Which of 13 crystals that contain hafnium has an elastic constant C33 of 279 GPa, within 20 GPa? Candidates are calculated one at a time with PET-OMat-S in UPET. For each candidate, the volume per atom is already known from earlier calculations and is shown in the table.

| candidate | structure | volume per atom (Å³) |
|---|---|---|
| HfNbC2 | P4/mmm | 11.9 |
| HfTiN2 | P4/mmm | 10.8 |
| HfNbAlN3 | P3m1 | 10.5 |
| YHfN2 | P4/mmm | 13.0 |
| HfZn2Ge | P4/mmm | 16.6 |
| Ba2HfMnO6 | P4/mmm | 13.9 |
| CsHf2P2 | I4/mmm | 30.7 |
| Hf2CoPd3Si4 | P-4m2 | 15.2 |
| Hf2SiGeSe2 | P-4m2 | 18.6 |
| HfBrCl | P4/nmm | 22.6 |
| Hf2NbMoC4 | R3m | 11.7 |
| HfSn5N8 | I-4 | 15.6 |
| Zr5HfN6 | P-6m2 | 12.1 |

The choice was guided by earlier results for crystals that contain hafnium, in which a larger volume per atom mostly comes with a lower elastic constant C33.

1. HfTiN2 is calculated first. Its elastic constant C33 is 527 GPa.
2. The result is too high, so a crystal with a larger volume per atom is chosen next: Hf2SiGeSe2, with 18.6 Å³. It gives 128 GPa.
3. From the last two results, a linear estimate gives roughly 15.6 Å³ for the volume per atom. The candidate left that comes nearest is HfSn5N8 (15.6 Å³). It gives 131 GPa.
4. The result is too low, so a crystal with a smaller volume per atom is chosen next: Hf2NbMoC4, with 11.7 Å³. It gives 476 GPa.
5. A straight line through the last two results puts the target at a volume per atom of about 13.9 Å³. Of the crystals left, Ba2HfMnO6 comes nearest, at 13.9 Å³, and gives 277 GPa.

The result matches the target of 279 GPa, so this is the crystal sought. The search took five runs.